Selecting crystals that contain tellurium by density

Goal: find, among 12 crystals that contain tellurium, a crystal whose density is within 0.100 g/cm³ of 5.785 g/cm³. The density of each candidate is calculated separately with PBEsol in the unnamed plane-wave code. Known values of mean atomic mass for all candidates:

| candidate | structure | mean atomic mass (u) |
|---|---|---|
| Ag2Bi2Te3S3 | Cm | 111.3 |
| HgCdTe2 | P-4m2 | 142.1 |
| Mg2Zn3TeSe4 | R3m | 68.8 |
| GaFe2AgTe4 | C2 | 100.0 |
| Hg6Te3SeS2 | P31m | 144.1 |
| Cd2Cu4Si2Te7Se | P1 | 94.2 |
| Ta2NbTe6 | C2/m | 135.6 |
| Lu2GeTe | I-42d | 137.5 |
| PtPb3Te2Se2 | Pm | 153.7 |
| ZrSnTe3 | R3m | 118.5 |
| GeSn4Te2S3 | Cm | 89.9 |
| BeCu2GeTeSe3 | P1 | 71.7 |

The search draws on a trend seen earlier for crystals that contain tellurium: a higher mean atomic mass mostly comes with a higher density.

First, PtPb3Te2Se2 is calculated. Its density is 8.734 g/cm³.

The result exceeds the target. Moving to a lower mean atomic mass, we take GeSn4Te2S3 (89.9 u), which gives 5.839 g/cm³.

This is the crystal the search was looking for.